Finding the biaxial strain in the (0001) plane that gives ScGe2SbTe5 (P3m1) a target mean nearest-neighbour distance

At which biaxial strain in the (0001) plane does the mean nearest-neighbour distance of ScGe2SbTe5 (P3m1) come to 2.9477 Å, within 0.0010 Å? Calculations with rVV10 in Quantum ESPRESSO answer the question. A run is possible at -2.4, -1.6, -0.8 and 0 %, and at no setting in between or beyond.

A first run at 0 % returns 2.9646 Å. So far the result is too high. Because stretching a crystal usually moves its atoms apart, the next run uses −0.8 % and obtains 2.9560 Å. A linear estimate from the last two runs puts the target near −1.57 %. We run at −1.6 %, the closest setting available, and obtain 2.9474 Å. The result is close enough to the target, and no further run is needed.